Task: among 13 crystals of space group Pm-3n, find one whose mean nearest-neighbour distance is 2.694 Å, within 0.020 Å. The mean nearest-neighbour distance comes from PET-OMat-S calculations in UPET 0.3.1, done one at a time.

The mean atomic mass is already known for every candidate:

| candidate | mean atomic mass (u) |
|---|---|
| MgNi3O4 | 33 |
| Zr3Al | 75 |
| LiTa3 | 137 |
| AgMo3 | 99 |
| Ti3Ge | 54 |
| TaGe3 | 100 |
| V3Ge | 56 |
| Ta3Ag | 163 |
| Cr3Ga | 56 |
| Ti3Hg | 86 |
| Hf3Ge | 152 |
| OsRe3 | 187 |
| VGe3 | 67 |

The search relies on a trend seen in earlier results for crystals of space group Pm-3n. Those with a higher mean atomic mass mostly have a larger mean nearest-neighbour distance. The first calculation, for VGe3, gives 2.616 Å. Too low. The search moves to a higher mean atomic mass and takes Ti3Hg (86 u). Its result is 2.676 Å. This is the crystal the search was aiming for.